### Finding a crystal with the required ionisation energy among films that contain indium

Task: among 12 films that contain indium, identify one whose ionisation energy is 4.631 eV to within 0.050 eV. The ionisation energy is obtained with PBE calculations in CP2K, one crystal at a time. The following table lists the mean nearest-neighbour distance for each candidate, taken from earlier calculations.

```
candidate            crystal structure                     film  mean nearest-neighbour distance (Å)
AlInCdO4(11-20)                    R3m                    8.4 Å                                 1.99
InP(110)                             –    8 Å, P at the surface                                 2.55
In2PN(11-20)                      P3m1                    7.8 Å                                 2.24
InAs(110)                  zinc blende                    4.4 Å                                 2.63
InN(110)                             –  11 Å, In at the surface                                 2.15
In3SbAsP(010)                     Imm2                    6.6 Å                                 2.68
GaInN2(010)                     Pmc2_1                   17.7 Å                                 2.02
InSb(110)                  zinc blende                    9.3 Å                                 2.87
In3Sb2As(010)                     Imm2                   20.3 Å                                 2.75
Ga5In3As2N10(11-20)                  –   8 Å, As at the surface                                 1.97
In2BN3(110)                          –   11 Å, B at the surface                                 1.86
AgInTe2(110)                     I-42d                    4.5 Å                                 2.76
```

Earlier results suggest that, for films that contain indium, a larger mean nearest-neighbour distance usually comes with a lower ionisation energy, so we choose accordingly.

1. The calculation for GaInN2(010), taken first, gives 5.086 eV.
2. Too high. We therefore take In2PN(11-20), whose mean nearest-neighbour distance is larger (2.24 Å), and obtain 5.292 eV.
3. The result for In2PN(11-20) moved away from the target, against the rule of thumb, so the mean nearest-neighbour distance is not all that counts. The search continues. Since the value exceeds the target, we choose a larger mean nearest-neighbour distance: In3Sb2As(010) (2.75 Å), which gives 4.524 eV.
4. A straight line through the last two results puts the target at a mean nearest-neighbour distance of about 2.68 Å. Of those left, In3SbAsP(010) is nearest (2.68 Å) and gives 4.632 eV.

We have found the crystal matching 4.631 eV, after four runs.